# Search among films that contain gallium for a prescribed ionisation energy

From a set of 13 films that contain gallium, a crystal with an ionisation energy of 7.351 eV, within 0.100 eV, is to be found by successive PBE calculations with CP2K 2026.2. The crystal structures had been relaxed beforehand with PBEsol. Values of the band gap from earlier calculations are given below for all candidates.

```
candidate	crystal structure	film	band gap (eV)
Al2GaInN4(11-20)	P3m1	6.5 Å	1.476
NbGaO4(110)	C2/m	7.2 Å	3.521
AlGaInAs3(010)	Imm2	6.2 Å	0.213
Ga4InSb5(11-20)	R3m	4.4 Å	0.993
GaInSb2(11-20)	P3m1	8.9 Å	0.949
Sc2GaN3(10-10)	P-3m1	10.8 Å	1.087
Ga5B2N7(110)	–	11 Å, B at the surface	1.323
Ga4C3(11-20)	R-3m	6.7 Å	0.837
ScGaO3(100)	C2/m	12.5 Å	3.585
Al3Ga2Sb2As3(11-20)	R3m	4.2 Å	1.527
Ga3In2As5(100)	C2	9.2 Å	0.702
AlGa2As3(010)	Imm2	18.1 Å	0.869
AlGa4Bi5(100)	Imm2	9.0 Å	0.189
```

In previous results for films that contain gallium, the band gap and the ionisation energy tend to rise together, so a larger band gap is taken to indicate a higher ionisation energy when candidates are selected. For AlGaInAs3(010), chosen as the starting candidate, the ionisation energy is found to be 4.856 eV. A larger band gap is sought next because the value is too low, and NbGaO4(110), with a band gap of 3.521 eV, gives 7.407 eV. The target of 7.351 eV is thus met by this crystal, and no further candidates were examined.